This section searches 11 crystals of space group Immm for one whose maximum zone-centre phonon frequency without LO shift is 204 cm⁻¹, within 20 cm⁻¹. Each candidate is calculated separately with PBEsol in VASP 6.6.1. The candidates and their known mean atomic mass are listed below.

```
candidate,mean atomic mass (u)
Y2Al3N5,32.9
Li2PdO2,30.5
VAu2,148.3
BaS2,67.2
Ca5Se4S,54.8
SrS2,50.6
CaS2,34.7
Mg2ZnO3,27.0
Ca2CdPd2,81.1
Rb2PtS2,86.0
Co2Rh,73.6
```

Among crystals of space group Immm, earlier calculations indicate that those with a higher mean atomic mass generally have a lower maximum zone-centre phonon frequency without LO shift, and the selection was made on this basis.

BaS2 is calculated first and gives 470 cm⁻¹. This result is too high, so a crystal with a higher mean atomic mass is taken next: VAu2, with 148.3 u. It gives 204 cm⁻¹. This crystal is therefore the one sought.